Control of the band gap of Si3N4 (P6_3/m) by the share of Si replaced by Sn

Which share of Si replaced by Sn gives Si3N4 (P6_3/m) a band gap of 1.66 eV, within 0.08 eV? Runs with HSE06 in VASP 6.6.1 settle the question. Calculations are available only at the following settings: 0, 16.7, 50, 83.3 and 100 %.

A first run is made at 0 %. It gives 5.81 eV. A value that is too high at an extreme setting leaves one direction open. The search moves to 16.7 %, which gives 4.65 eV. By a linear estimate, the target lies at about 60 %. The next run uses the nearest available setting, 50 %, and gives 3.03 eV. Drawing a straight line through the last two results puts the target near 78 %. At 83.3 %, the nearest setting, the value is 1.89 eV. The last step fell short of the target, so the search continues to 100 %, which gives 1.49 eV. The target of 1.66 eV falls between the results for 83.3 % and 100 %, which are neighbours among the available settings. Neither result is within the tolerance, so the search ends without a match. The nearest value, 1.49 eV, comes from 100 %, and linear interpolation places the target at about 93 %.